**Selecting a crystal with a target volume per atom from crystals that contain cobalt**

To identify a crystal with a volume per atom of 12.95 Å³ (tolerance 0.30 Å³) among 14 crystals that contain cobalt, PBEsol calculations were run in VASP 6.6.1 for one candidate at a time. For all candidates, the mean atomic mass had been determined previously. The values are listed below.

```
candidate,structure,mean atomic mass (u)
AlCoCuRu,F-43m,62.63
CoNiMo2Si2,R-3m,60.95
Ga2CoIr,P4/mmm,97.65
CoCu4Ag3,Pmm2,79.59
FeCoNiPt,Imm2,92.14
Fe5Co3Ni2,P4/mmm,57.34
Al3CoRh4,P3m1,68.94
Fe3Co2Ni,P4/mmm,57.35
CoNiSiGe,P4mm,54.59
TaNb2AlCo8,R3m,72.10
Mg2Co3O5,I-4m2,30.54
CoAgSn2,P-3m1,101.06
Co5CuTe8,F-43m,98.50
Li3Co2CuO6,C2/m,24.85
```

The choice was guided by earlier results for crystals that contain cobalt, in which a higher mean atomic mass mostly went with a larger volume per atom.

For Fe3Co2Ni, the first crystal calculated, the result was 10.96 Å³. The result was too low, so a crystal with a higher mean atomic mass was chosen next: TaNb2AlCo8, with a mean atomic mass of 72.10 u. It gave 11.97 Å³. A linear estimate from the two most recent results put the target near a mean atomic mass of 86.41 u. The closest remaining candidate was FeCoNiPt, with 92.14 u, which yielded 11.90 Å³. The result for FeCoNiPt moved away from the target, against the rule of thumb, so the mean atomic mass did not determine the outcome by itself. The search continued. Since the value fell short of the target, the next candidate had a higher mean atomic mass. This was CoAgSn2 (101.06 u), which gave 19.10 Å³. Fitting a straight line to the last two points gave a mean atomic mass of roughly 93.44 u for the target. The candidate nearest to this, Ga2CoIr (97.65 u), gave 12.81 Å³. This crystal was therefore the one sought, and the search ended.